The aim here is to find the biaxial strain in the (100) plane that gives ZrGeO4 (Pmn2_1) a band gap of 3.83 eV, within 0.03 eV. All runs use HSE06@PBE, in GPAW. The geometry of each crystal was relaxed beforehand, using r2SCAN. The calculations cover only the settings -1.5, 0, +1.5 and +3 %.

The first setting is +3 %. It gives 3.48 eV. The opening run used the extreme setting at one end. Its result was too low. So the search moves inward to +1.5 %. This gives 3.63 eV. A straight line through the last two points crosses the target at about -0.5 %. The run at 0 %, the nearest setting, gives 3.82 eV. With this, the target is reached. Three runs were needed in total.

For reference, the runs are listed below in the order in which they were made.

```
strain (%)  band gap (eV)
3                    3.48
1.5                  3.63
0                    3.82
```